Searching crystals that contain zirconium for a crystal with a target minimum direct gap

The task was to identify, among 9 crystals that contain zirconium, a crystal with a minimum direct gap of 2.0 eV ± 0.1 eV. I calculated candidates one by one using LDA in SIESTA. The mean nearest-neighbour distance of each candidate is known from earlier calculations and is listed below.

```
candidate	structure	mean nearest-neighbour distance (Å)
SrCaZr2O6	I-42m	2.152
Sr2ZrHfO6	I4/m	2.153
ZrHfSe4	P-4m2	2.645
BaCaZr2O6	I-42m	2.178
Ba2ZrS4	I4/mmm	2.637
Ba3Zr2O7	I4/mmm	2.236
ZrHfO4	Pban	2.051
Ba2ZrTiO6	Fm-3m	2.154
SrZrO3	cubic perovskite	2.219
```

I guide the choice by a trend seen in earlier results for crystals that contain zirconium: those with a larger mean nearest-neighbour distance mostly have a smaller minimum direct gap.

Starting candidate: ZrHfO4, result 4.2 eV.

To bring the value down, I picked Ba3Zr2O7, with a larger mean nearest-neighbour distance (2.236 Å), and got 3.2 eV.

The result is above the target. Next came Ba2ZrS4, with a larger mean nearest-neighbour distance of 2.637 Å, which gave 0.4 eV.

None of the candidates met the target of 2.0 eV. From the search rule and the results of three runs, I expect the wanted crystal to have a mean nearest-neighbour distance between 2.236 Å and 2.637 Å. No untried candidate lies in that interval. My closest result is 3.2 eV, for Ba3Zr2O7.